Worked exercise: using rev-vdW-DF2 in CP2K 2026.2, determine the pressure for which the change in volume per atom of ReW2MoS8 (P-6m2) equals -3.41 % to within 0.10 %. Only the settings 0.5, 1, 1.5 and 2 GPa can be computed. Intermediate values are not available.

The first run, at 1 GPa, gives -1.85 %. This is too high, and a single run cannot tell us which way to go, so a second run is made at 2 GPa. It gives -3.38 %. This meets the target of -3.41 % within the tolerance, and the search ends after two runs.